Picking one of the crystals of space group I-42d that contain selenium by its minimum optical phonon frequency

Using PBEsol in the unnamed plane-wave code, the minimum optical phonon frequency of 15 crystals of space group I-42d that contain selenium is calculated one at a time until one comes to 57.2 cm⁻¹, within 2.0 cm⁻¹. Here are the candidates with their mean atomic masses, which are known in advance:

```
candidate  mean atomic mass (u)
Hg2SeS                      128
InAgSe2                      95
GaCuSe2                      73
ScAgSe2                      78
Mg2TeSe                      64
LiGaSe2                      59
Zn2SeS                       60
Al2GeSe                      51
LiInSe2                      70
Cd2TeSe                     108
CaLa2Se4                     91
ScCuSe2                      67
LiAlSe2                      48
Hg2TeSe                     152
AlAgSe2                      73
```

What helps here is that, for crystals of space group I-42d that contain selenium, earlier results show a higher mean atomic mass mostly going with a lower minimum optical phonon frequency. I picked candidates on that basis.

The first calculation, for InAgSe2, gave 25.9 cm⁻¹. Too low, so the search moved to a lower mean atomic mass. The next candidate, LiGaSe2 with 59 u, gave 66.5 cm⁻¹. Drawing a straight line through the last two results, the target should lie near a mean atomic mass of 67 u. The closest remaining candidate is ScCuSe2 (67 u), which gave 41.2 cm⁻¹. That is too low, so the next candidate has a lower mean atomic mass: Zn2SeS, with 60 u. It gave 75.9 cm⁻¹. The linear estimate from the last two results is a mean atomic mass of about 64 u. The remaining candidate nearest to that is Mg2TeSe, at 64 u, and it gave 58.5 cm⁻¹. Since that is close enough to 57.2 cm⁻¹, this crystal is the one the search was meant to find, and the search ends after five runs.